Which of these 11 crystals of space group C2/m that contain selenium has an effective electron mass of 0.401 mₑ, within 0.007 mₑ? To find out, I calculate the effective electron mass for one candidate at a time with PBEsol in VASP.

We already have the band gap of each candidate from earlier calculations. I have listed them here:

| candidate | band gap (eV) |
|---|---|
| KHgSe | 0.654 |
| Mg3ZnSe4 | 0.824 |
| Cs2TeSe4 | 0.831 |
| Sb3Se4Br | 0.665 |
| Pb7Bi4Se13 | 0.404 |
| LaLuSe3 | 0.588 |
| BiSbTe2Se2 | 0.302 |
| Bi3Se4Br | 0.915 |
| Mg3Zn2Se5 | 0.376 |
| Mg2ZnCdSe2S2 | 0.543 |
| Ba2Bi2Se3O2 | 1.268 |

For crystals of space group C2/m that contain selenium, earlier results suggest that the band gap and the effective electron mass mostly rise together: a larger band gap tends to mean a larger effective electron mass. I chose the candidates with this in mind. The first candidate was Mg3Zn2Se5, with an effective electron mass of 0.257 mₑ. That is too low, so the next candidate has a larger band gap: Cs2TeSe4, with 0.831 eV. It gave 0.399 mₑ. That matches the target of 0.401 mₑ within the tolerance, so this is the crystal I was looking for. It took two runs to find it.